A search over the pressure for a desired mean nearest-neighbour distance in LaNbAlPbO6 (F-43m)

At which pressure does the mean nearest-neighbour distance of LaNbAlPbO6 (F-43m) come to 2.05 Å, within a tolerance of 0.01 Å? Calculations with r2SCAN, carried out in the unnamed code, are used to answer this. Runs were possible at 0, 5, 10 and 20 GPa only, and the discussion below is confined to these settings.

Beginning at 20 GPa, the first run returns 2.02 Å. At 10 GPa, the calculation gives 2.05 Å. This setting was selected because the preceding value was too low and because pressure usually brings the atoms closer together. With this result, the target of 2.05 Å is met within the tolerance, and the search concludes after two runs.